## Adjusting the strain along [010] under uniaxial stress to bring Ba2SI2 (Ibam) to a target minimum direct gap

Search for the strain along [010] under uniaxial stress that brings the minimum direct gap of Ba2SI2 (Ibam) to 2.69 eV, within 0.01 eV, using PBE calculations in VASP 6.6.1. We are restricted to -3, -1.5, 0, +1.5 and +3 %. Any other setting cannot be run.

First run at −3 %: 2.88 eV. An end setting was used first and its value is too high. Only one side is left to search, and 0 % comes next, with 2.74 eV.

A straight line through the last two runs reaches the target at about +1.1 %. Nearest available setting is +1.5 %, which gives 2.69 eV. That meets the target of 2.69 eV within tolerance. No further runs needed.